The task is to find, among 12 crystals of four elements, one with a maximum zone-centre phonon frequency without LO shift of 334.2 cm⁻¹, give or take 20.0 cm⁻¹. Candidates are calculated one by one with SevenNet-l3i5 in SevenNet.

The volume per atom of every candidate is known from earlier calculations and is listed here.

\begin{tabular}{lrr}
\hline
candidate & structure & volume per atom (Å³) \\
\hline
AlGaIn2Sb4 & P-4m2 & 33.150 \\
NiPd2RuSi4 & Pm & 14.082 \\
Mg2Zn3TeSe4 & R3m & 26.218 \\
MgZn2CdS4 & Amm2 & 23.491 \\
HfRuPb2O6 & C2/m & 13.381 \\
Ni3PtSi2Sn2 & Pm & 15.236 \\
ScGeSbS4 & I-4m2 & 22.147 \\
CaSnBi2O6 & R-3 & 15.583 \\
InGaZnO4 & R3m & 12.162 \\
Mg2GeSnS6 & R3 & 20.455 \\
Li4YNbO6 & C2 & 10.589 \\
TaSi7Ge4C4 & P3m1 & 15.118 \\
\hline
\end{tabular}

Looking at earlier results for crystals of four elements, a larger volume per atom generally comes with a lower maximum zone-centre phonon frequency without LO shift. This trend, limited to crystals of four elements, shapes the search. Beginning with Li4YNbO6, we obtain a maximum zone-centre phonon frequency without LO shift of 703.0 cm⁻¹. To bring the value down, the next choice has a larger volume per atom: ScGeSbS4, at 22.147 Å³, giving 269.6 cm⁻¹. Joining the last two results with a straight line gives a volume per atom of about 20.424 Å³ for the target, and among the remaining crystals Mg2GeSnS6 (20.455 Å³) lies nearest. Its result is 331.9 cm⁻¹. The search ends with Mg2GeSnS6, which gives 331.9 cm⁻¹ and so meets the target, after three runs.